Finding the biaxial strain in the (0001) plane at which CuAuSn2 (P-3m1) reaches a target strain normal to the plane

Here is how I found the biaxial strain in the (0001) plane at which CuAuSn2 (P-3m1) has a strain normal to the plane of 0.59 %, to within 0.10 %. All runs were done with PBE in VASP. Bear in mind that the calculations can be set up at -1.6, -0.8, +0.8 and +1.6 % and at no other settings.

The first run, at +0.8 %, gave -0.54 %. The value so far was too low, and since a crystal that is stretched in a plane usually gets thinner across it, the next setting had to lie on the side that corrects this. I chose -1.6 %, which gave 1.22 %. From a linear estimate based on the last two runs, the target should lie near -0.74 %, so I went to the nearest available setting, -0.8 %, and got 0.57 %. Since this lies within the tolerance, the search was complete after three runs.